**The strain along [110] under uniaxial stress that gives InP (zinc blende) a chosen density**

At which strain along [110] under uniaxial stress does the density of InP (zinc blende) come to 4.83 g/cm³, within 0.01 g/cm³? Calculations with PBEsol in Quantum ESPRESSO answer this. Only the settings -2.4, -1.2, 0, +1.2 and +2.4 % are available for this search.

The initial setting is -1.2 %, and the result is 4.80 g/cm³. So far the result is too low, and stretching a crystal usually lowers its density. The next run therefore uses -2.4 % and yields 4.83 g/cm³. This lies within the tolerance, so the search stops here.